Question: at which share of Zr replaced by Hf does the mean nearest-neighbour distance of Zr3Ti5N4 (Amm2) reach 2.1083 Å, within 0.0005 Å? We answer this with PBEsol calculations in VASP 6.6.1. Runs can be done at 0, 33.3, 66.7 and 100 % and nowhere else. Any answer has to come from one of these settings.

Starting point: 66.7 %. This gives 2.1006 Å.

The value is below the target. To find the direction, a second run is made at 0 %. The result is 2.1084 Å.

This matches 2.1083 Å within the tolerance. No further runs are needed.

An interpolation between runs places the exact value of 2.1083 Å at about 0.9 %.